## Search among crystals that contain vanadium for a target formation energy

Which of 13 crystals that contain vanadium has a formation energy of −2.21 eV/atom, within 0.10 eV/atom? I calculated the formation energy with PBEsol in VASP, one candidate at a time. The mean atomic mass of each candidate is already known and is listed below.

| candidate | structure | mean atomic mass (u) |
|---|---|---|
| SrVPb2 | I4/mmm | 138.2 |
| V6CN2 | P-31m | 38.4 |
| Ti2TaVMo2 | Imm2 | 86.6 |
| Ba2VSiS6 | P-3m1 | 54.6 |
| ZrTiVN3 | P3m1 | 38.7 |
| Sr2VSbO6 | Amm2 | 44.4 |
| Nb3V2CN4 | Amm2 | 44.9 |
| VMnCuF6 | P4_2nm | 31.5 |
| TaVC2 | P4/mmm | 64.0 |
| Ta4NbVN6 | P-6 | 79.3 |
| Zr3VC4 | Pm-3m | 46.6 |
| HfTiNbVO8 | Pm | 41.5 |
| Ca2VFeO6 | P4/mmm | 28.3 |

Among crystals that contain vanadium, earlier results show that those with a higher mean atomic mass mostly have a higher formation energy. I used this to guide the choice.

I started with Ta4NbVN6, which gives −1.31 eV/atom. That is too high, so I turned next to a crystal with a lower mean atomic mass: Ba2VSiS6, whose mean atomic mass is 54.6 u. It gives −1.34 eV/atom. Since the result is too high, the next candidate has a lower mean atomic mass. I chose Ca2VFeO6 (28.3 u), which gives −2.49 eV/atom. The linear estimate from the last two results is a mean atomic mass of about 34.7 u. Among the remaining crystals, VMnCuF6 with 31.5 u is nearest, and its result is −2.18 eV/atom. This crystal meets the target of −2.21 eV/atom, and I ended the search here.